This entry determines the biaxial strain in the (10-10) plane at which the strain normal to the plane of La2O3 (P-3m1) reaches -2.60 %, within 0.30 %, using LDA calculations in the unnamed plane-wave code. The data cover the settings -2.4, -1.2, +1.2 and +2.4 % and no others.

At -2.4 %, the starting point, the result is 2.85 %.

Given that a crystal that is stretched in a plane usually gets thinner across it, and that the present result is too high, the search continues with -1.2 %. The value there is 1.38 %.

Drawing a straight line through the two latest results puts the target near +2.0 %. At +2.4 %, the nearest setting, the result is -2.49 %.

At +2.4 %, with -2.49 %, the target of -2.60 % is met. The search took three runs.